## Finding the right shear modulus among crystals that contain tantalum

The task: among 12 crystals that contain tantalum, find one whose shear modulus is 97.08 GPa, within 2.00 GPa. We run PET-MAD-S 1.6 in UPET for one crystal at a time. Here is the formation energy of each candidate, as found in earlier calculations.

\begin{tabular}{lr}
\hline
candidate & formation energy (eV/atom) \\
\hline
TaNbC2 (P3m1) & -0.717 \\
TaNbC (P31m) & -0.659 \\
TaNb4N5 (I4/m) & -1.186 \\
Ta2Nb2WC5 (R-3m) & -0.530 \\
TaNb5N6 (Cm) & -1.337 \\
TaMo2 (Fmmm) & -0.071 \\
TaSi8SnC10 (R3m) & -0.102 \\
TaNbRu2 (P4/mmm) & -0.316 \\
Ta3NbGe2Se2 (C2) & -0.444 \\
HfTaSi (Pnma) & -0.742 \\
TaNb3N5 (Cm) & -1.269 \\
HfTaSi4 (P2\_1/m) & -0.437 \\
\hline
\end{tabular}

Earlier results for crystals that contain tantalum show that those with a higher formation energy mostly have a lower shear modulus. We use this to guide the choice.

The first candidate is HfTaSi4. Its shear modulus comes out as 91.34 GPa. We are below the target. So we look for a lower formation energy. Ta2Nb2WC5, at -0.530 eV/atom, gives 136.02 GPa. A linear estimate through the last two points gives a formation energy of about -0.449 eV/atom. Among the remaining crystals, Ta3NbGe2Se2 is nearest (-0.444 eV/atom). We get 95.82 GPa. It meets the target within the tolerance. We have found our crystal.